Task: find the pressure at which the minimum direct gap of HfSi2GeO8 (Pmmm) reaches 1.749 eV, within 0.020 eV. Calculations with PBEsol in GPAW 26.7.0. Runs are available only at 0, 5, 10 and 20 GPa.

The first calculation, at 0 GPa, gives 1.581 eV.

Result of the first run is below the target. That run already sat at the limit of the range, so the search can only move one way. 10 GPa gives 1.698 eV.

Still short of the target. Further on at 20 GPa gives 1.794 eV.

No setting meets the tolerance. 10 GPa and 20 GPa are neighbouring settings and the target of 1.749 eV lies between their results, but neither is close enough. Closest: 20 GPa, at 1.794 eV. Linear interpolation between the two reaches the target at about 15.3 GPa.